Which of the crystals that contain thallium reaches the wanted minimum direct gap

Which of 13 crystals that contain thallium has a minimum direct gap of 2.46 eV, within 0.08 eV? The minimum direct gap is calculated with PBE in FLEUR MaX-R8.1, one candidate at a time. The crystal structures were relaxed beforehand with r2SCAN. The candidates and their known mean atomic masses are as follows.

<table>
<tr><th>candidate</th><th>structure</th><th>mean atomic mass (u)</th></tr>
<tr><td>TlBr</td><td>Cmcm</td><td>142.1</td></tr>
<tr><td>TlBiSe2</td><td>R-3m</td><td>142.8</td></tr>
<tr><td>TlI</td><td>Cmcm</td><td>165.6</td></tr>
<tr><td>TlS</td><td>I4/mcm</td><td>118.2</td></tr>
<tr><td>InTlTe2</td><td>I4/mcm</td><td>143.6</td></tr>
<tr><td>InTlS2</td><td>R-3m</td><td>95.8</td></tr>
<tr><td>ScTlSe2</td><td>R-3m</td><td>101.8</td></tr>
<tr><td>CsTlBr3</td><td>Fm-3m</td><td>115.4</td></tr>
<tr><td>TlBiTe2</td><td>R-3m</td><td>167.1</td></tr>
<tr><td>CsTlF3</td><td>Fm-3m</td><td>78.9</td></tr>
<tr><td>TlSe</td><td>I4/mcm</td><td>141.7</td></tr>
<tr><td>Tl3AsSe3</td><td>R3m</td><td>132.1</td></tr>
<tr><td>TlBiS2</td><td>R-3m</td><td>119.4</td></tr>
</table>

Previous results for crystals that contain thallium suggest a link: a higher mean atomic mass mostly comes with a smaller minimum direct gap. The choice of candidates follows this. The search starts with ScTlSe2, which gives 1.10 eV. The value lies below the target, so the next candidate needs a lower mean atomic mass. CsTlF3, with 78.9 u, gives 2.68 eV. The result is above the target. A crystal with a higher mean atomic mass is next, InTlS2 at 95.8 u, and it gives 1.16 eV. Given the rule of the search and the results of three runs, the wanted mean atomic mass should be between 78.9 u and 95.8 u. No candidate that has not yet been tried has a value in that span, so the search ends without a match. The best result was 2.68 eV, for CsTlF3.